## Volume per atom across crystals that contain cadmium: a targeted search

This experiment searches 11 crystals that contain cadmium for a volume per atom of 20.3 Å³, with a tolerance of 0.8 Å³. The volume per atom of each candidate is obtained separately with SevenNet-l3i5 in SevenNet.

Below is the known mean atomic mass of every candidate.

| candidate | structure | mean atomic mass (u) |
|---|---|---|
| Cd2SiSnP4 | I-4 | 61.94 |
| Cd4TeSe3 | P3m1 | 101.77 |
| MgCd2TeO6 | Fm-3m | 47.27 |
| Cd3TeSeS | Cm | 95.98 |
| MgCd5O6 | P31m | 56.86 |
| Sr2Cd5Cu5 | P-6m2 | 87.92 |
| CaZnCdO3 | P3m1 | 44.31 |
| Mn2CdNi4Si | R-3m | 60.64 |
| MnCdFePb | P4mm | 107.60 |
| Sr2Cd5Co5 | P-6m2 | 86.00 |
| Cd4Te3S | Pmm2 | 108.06 |

Within crystals that contain cadmium, the mean atomic mass and the volume per atom have so far tended to rise together, those with a higher mean atomic mass mostly having a larger volume per atom. This informs the selection.

Candidate 1: Cd3TeSeS. Result: 30.6 Å³. Too high. Moving to a lower mean atomic mass, the search takes Mn2CdNi4Si, whose mean atomic mass is 60.64 u, and obtains 12.6 Å³. Since the value lies below the target, Sr2Cd5Co5 is chosen for its higher mean atomic mass of 86.00 u. Its result is 20.4 Å³. This crystal is therefore the one sought, and no further candidates are examined.